# Tuning the formation energy of Si4Ge3Sn4C5 (Pm) through the share of Sn replaced by Pb

To find the share of Sn replaced by Pb at which Si4Ge3Sn4C5 (Pm) attains a formation energy of 0.4671 eV/atom, within 0.0100 eV/atom, we performed a series of MACE-MPA-0 calculations with MACE. Since runs are possible only at 0, 25, 50, 75 and 100 %, the answer is restricted to these values.

At 100 %, the initial run gives 0.6534 eV/atom. With the first run at the edge of the range giving too high a value, the search could continue in one direction only, and the run at 50 % then gave 0.5226 eV/atom. The straight line defined by the last two results crosses the target at approximately 29 %, so the next run was made at 25 %, the nearest available setting. It yields 0.4630 eV/atom. This is close enough to the target of 0.4671 eV/atom to fall within the tolerance, which ended the search.